The question here is at which thickness of a hydrogen-capped film with (110) faces the minimum direct gap of SnC (zinc blende) reaches 2.62 eV, within 0.05 eV. We answer it with HSE06@PBE calculations in GPAW. Structural relaxation was done beforehand with r2SCAN. Only the settings 5.4, 7.2, 9 and 10.8 Å can be computed, and the search is restricted to these values.

The first run, at 7.2 Å, gives 2.97 eV.
Too high so far. We need a second point to see the trend, and a run at 10.8 Å gives 2.40 eV.
The target is now bracketed by 7.2 Å and 10.8 Å. A run at 9 Å, in between, gives 2.59 eV.
The result lies within the tolerance, which completes the search after three runs.